## Finding a crystal with a target ionisation energy among films with (001) faces

The aim is to find which of 12 films with (001) faces has an ionisation energy of 8.147 eV within 0.200 eV. Calculations with HSE06@PBE in GPAW 26.7.0 treat the candidates one after the other. Before computing these values, we optimize the structures with r2SCAN. We list the band gap of all candidates, taken from earlier calculations, in the table below.

```
candidate,crystal structure,film,band gap (eV)
YN(001),rock salt,12.1 Å,1.4
InI(001),Cmcm,11.7 Å,2.3
Li4PH(001),I4_1/a,12.1 Å,2.1
Ta2O5(001),C2/c,8.0 Å,4.8
Ge2SnO6(001),C2/c,5.3 Å,2.8
AgCl(001),rock salt,8.2 Å,2.6
PbS(001),rock salt,14.8 Å,1.2
MgSiO3(001),C2/c,4.9 Å,5.1
NbAlO4(001),C2/m,18.5 Å,5.3
YNbO4(001),P2/c,7.9 Å,5.6
NaCl(001),rock salt,11.2 Å,6.4
PbTe(001),rock salt,12.9 Å,1.4
```

Earlier results for films with (001) faces show that those with a larger band gap mostly have a higher ionisation energy, and this guides the choice of candidates.

For Ta2O5(001), the first candidate, the calculation gives 9.489 eV. A smaller band gap should lower the result, so we calculate Ge2SnO6(001), with 2.8 eV, and find 8.208 eV. This crystal fulfils the criterion, which concludes the search.